**Pressure and the change in volume per atom of Pb5Te2SeS2 (I4mm)**

Target: a change in volume per atom of -4.31 % for Pb5Te2SeS2 (I4mm), within 0.20 %. Variable: pressure. Method: PBEsol in VASP 6.6.1. The calculations can be done at 0.5, 1, 1.5 and 2 GPa and at no other setting.

The first run is at 0.5 GPa. It gives -1.26 %.
The first run used a setting at one end of the range. Its result was too high. Only settings on one side remain. The next run uses 1.5 GPa and gives -3.45 %.
A straight line through the last two runs reaches the target at about 1.89 GPa. The nearest available setting is 2 GPa. It gives -4.40 %.
That meets the tolerance, and the search stops after three runs.